I am looking for the share of Cu replaced by Ag at which the maximum zone-centre vibration frequency of LiCuS (P4_2/mmc) comes to 412 cm⁻¹ (within 8 cm⁻¹), using PBEsol in the unnamed plane-wave code. I can only run calculations at the following settings: 0, 25, 50, 75 and 100 %.

I started at 25 %, which gives 447 cm⁻¹. The value is too high so far. With only one point the direction is unknown, so next I calculated at 0 % and got 484 cm⁻¹. From a straight line through the two most recent points, the target should be near 49 %. Running at 50 %, the closest available setting, gives 428 cm⁻¹. Drawing a straight line through the last two results, I estimate the target at roughly 64 %. I ran the closest available setting, 75 %, and got 388 cm⁻¹. I end this search without a setting that fits. The results for the neighbouring settings 50 % and 75 % lie on either side of 412 cm⁻¹, yet both fall outside the tolerance. I report 50 % as the closest, with 428 cm⁻¹, and note that a straight line between the two results would reach the target at about 60 %.

Below is the full list of my runs up to this point, given in the order I ran them.

```
share replaced (%)  max. vibration at Γ (cm⁻¹)
25                                         447
0                                          484
50                                         428
75                                         388
```